In this example, the question is which of 10 crystals that contain silver has a maximum zone-centre phonon frequency without LO shift of 223 cm⁻¹, within 20 cm⁻¹. We calculate the maximum zone-centre phonon frequency without LO shift for one candidate at a time, using SevenNet-0 in SevenNet 0.13.0. Earlier calculations give the mean nearest-neighbour distance of each candidate, listed in the table below.

```
candidate     structure  mean nearest-neighbour distance (Å)
Al5Cu4Ag3          Cmm2                                2.565
Ag6BrClO2        P4/mmm                                2.421
AgPtMo2            Pmm2                                2.691
Ag6Si2B           P-62m                                2.545
InAgSn2O6         I-42m                                2.143
Cu2AgPt            C2/m                                2.661
Mg2Ag            I4/mmm                                2.877
CaYCuAgO5          P4mm                                2.129
TaNbAg2O6        P4/mmm                                2.168
In2Ag2Au3Sn2       Imm2                                2.829
```

What do earlier results for crystals that contain silver tell us? Mostly, a larger mean nearest-neighbour distance goes together with a lower maximum zone-centre phonon frequency without LO shift, and we will let this guide the choice.

We begin with Al5Cu4Ag3. Its calculated maximum zone-centre phonon frequency without LO shift is 356 cm⁻¹.

The value lies above the target. A crystal with a larger mean nearest-neighbour distance is therefore next: AgPtMo2, whose mean nearest-neighbour distance is 2.691 Å. It gives 181 cm⁻¹.

From the last two results, a linear estimate points to a mean nearest-neighbour distance of roughly 2.661 Å. We try Cu2AgPt, whose mean nearest-neighbour distance of 2.661 Å is nearest, and obtain 218 cm⁻¹.

This crystal matches the target, which ends the search after three runs.